This search looks for the share of In replaced by Ga that gives In2AsP (Pmn2_1) a transverse speed of sound of 2.305 km/s, within 0.040 km/s. All runs use PBEsol in the unnamed code. The available settings are 0, 25, 50, 75 and 100 %, and no others can be run.

The first run, at 50 %, gives 2.677 km/s. That is too high, and from one run we cannot tell which way to go, so the second run is at 75 %. It gives 2.890 km/s. Drawing a straight line through the last two results puts the target near 6 %. We run the closest setting, 0 %, and get 2.322 km/s. This falls inside the tolerance, so the search is finished.

Below is the complete run log for this search, in the order the runs were made.

```json
[
  {"share replaced (%)": 50, "transverse speed of sound (km/s)": 2.677},
  {"share replaced (%)": 75, "transverse speed of sound (km/s)": 2.890},
  {"share replaced (%)": 0, "transverse speed of sound (km/s)": 2.322}
]
```